Out of 13 crystals of space group R3m that contain bromine, which one has a formation energy of -0.412 eV/atom, to within 0.060 eV/atom? I calculated the candidates one by one with r2SCAN in VASP. Earlier calculations give the mean nearest-neighbour distance for every candidate, listed below.

```
candidate    mean nearest-neighbour distance (Å)
RbS3Br                                     2.547
Cs2SnBr3Cl3                                2.809
CsScPBr                                    2.918
RbYBr2Cl2                                  2.884
RbBrO3                                     1.950
KScPBr                                     2.843
NaAgBrCl                                   2.819
RbScPBr                                    2.882
KYBr2Cl2                                   2.868
Y2CdP2Br2                                  2.668
K2SeBr3Cl3                                 2.726
CsLuBr2Cl2                                 2.870
NaScPBr                                    2.741
```

In crystals of space group R3m that contain bromine, the mean nearest-neighbour distance and formation energy have tended to move in opposite directions in earlier results: a larger mean nearest-neighbour distance mostly means a lower formation energy. That guides the search. Starting with RbScPBr, the calculated formation energy is -1.485 eV/atom. Too low, so the next choice is RbS3Br, whose mean nearest-neighbour distance is smaller at 2.547 Å. The result is -0.434 eV/atom. This crystal matches the target within tolerance, which ends the search.